Among 13 crystals of space group C2/m, I searched for the one whose volume per atom is 11.16 Å³, with a tolerance of 0.70 Å³. I calculated the volume per atom for each candidate in turn using MACE-MPA-0 in MACE 0.3.16. I started from the known mean atomic mass of the candidates, listed below.

```
candidate    mean atomic mass (u)
Cd2Ag3BiO6                  71.12
TaWC                       125.60
TiSiSn2O8                   36.78
Ge3PbTe2Se2                104.78
Fe2NiPt                     91.37
SiGeSn2                     84.53
Ni2CuRu2                    76.61
TaAl                       103.97
CdPb5Te6                   159.50
CoNi5                       58.73
VW2Ge6                      94.93
LiAg3Rh2O6                  52.70
Hf2VWO8                     59.98
```

My choice was guided by a trend in earlier results for crystals of space group C2/m: those with a higher mean atomic mass mostly also have a larger volume per atom.

1. For Ge3PbTe2Se2, the first candidate, I got a volume per atom of 26.86 Å³.
2. To bring the result down, I went to TiSiSn2O8, which has a lower mean atomic mass (36.78 u). Its result was 10.87 Å³.

That meets the target of 11.16 Å³ within the tolerance, so this is the crystal I wanted, found after two runs.